How to find the strain along [001] under uniaxial stress that gives Mn2Fe3Ni3Pt4 (Amm2) a wanted uniaxial stress

Here we search for the strain along [001] under uniaxial stress that gives Mn2Fe3Ni3Pt4 (Amm2) a uniaxial stress of 2.8 GPa, with a tolerance of 0.8 GPa, by running MACE-MPA-0 calculations in MACE 0.3.16. Runs are available at -3, -1.5, +1.5 and +3 % and at no other settings.

To begin, we try -3 %. The result is -9.2 GPa.

A value that is too low can be corrected with some basic physics: more stretching needs more tensile stress. So we move to +1.5 %. This gives 3.2 GPa. That result is close enough to 2.8 GPa, and we can stop.